Which of the films with (010) faces has the wanted ionisation energy

The question is which of 14 films with (010) faces has an ionisation energy of 5.4 eV, within 0.1 eV. The ionisation energy is calculated for one candidate at a time with HSE06@PBE in GPAW 26.7.0. These calculations start from structures relaxed earlier with PBEsol.

The band gap of each candidate is known from earlier calculations and is listed below.

\begin{tabular}{lrrr}
\hline
candidate & crystal structure & film & band gap (eV) \\
\hline
MgZnO2(010) & Pmmn & 6.4 Å & 3.916 \\
Li2LuBiS4(010) & C2/m & 9.6 Å & 1.888 \\
RbK5Cl6(010) & C2/m & 6.7 Å & 5.359 \\
BiSI(010) & Pnma & 4.2 Å & 3.028 \\
Ge2SnTe3(010) & Cm & 4.2 Å & 0.851 \\
YTaO4(010) & P2\_1/c & 7.4 Å & 5.384 \\
AlGa2In3As3P3(010) & Cm & 6.1 Å & 1.004 \\
BaSrI2F2(010) & P2\_1/m & 9.1 Å & 5.168 \\
SiGeN2O(010) & Cc & 11.3 Å & 3.888 \\
InBiS3(010) & P2\_1/m & 5.8 Å & 1.959 \\
BiSbSe3(010) & Cc & 11.2 Å & 1.486 \\
LiGaS2(010) & Pna2\_1 & 7.9 Å & 4.030 \\
NaLiAl2O4(010) & C2/m & 4.3 Å & 4.056 \\
Ta3N5(010) & Cmcm & 10.2 Å & 2.587 \\
\hline
\end{tabular}

The choice is guided by earlier results for films with (010) faces. In these, crystals with a larger band gap mostly also have a higher ionisation energy.

The first candidate is BiSI(010), and its ionisation energy comes out as 6.9 eV. That is too high, so the next candidate should have a smaller band gap: Ge2SnTe3(010), with 0.851 eV. It gives 4.5 eV. A straight line through the last two results puts the target at a band gap of about 1.667 eV. Of those left, BiSbSe3(010) comes nearest (1.486 eV). It gives 5.3 eV. This is the crystal that was looked for, so the search ends here.